## A search over strain along [11-20] under uniaxial stress for the wanted volume per atom of Ge3Sn (R3m)

Which strain along [11-20] under uniaxial stress brings the volume per atom of Ge3Sn (R3m) to 24.444 Å³? We accept anything within 0.010 Å³. To find out, we run LDA in CP2K. There are runs at -1.5, -1, -0.5 and 0 %. Those are the only settings we can use.

Start with 0 %. The value comes out at 24.580 Å³. The value came out too high. What we know is that stretching a crystal usually gives it more volume. So -0.5 % is the sensible next step. It gives 24.511 Å³. Draw a straight line through the last two runs. It hits the target at about -0.99 %. The nearest setting we can use is -1 %, and it gives 24.442 Å³. This meets the target 24.444 Å³ within the tolerance. No more runs are needed.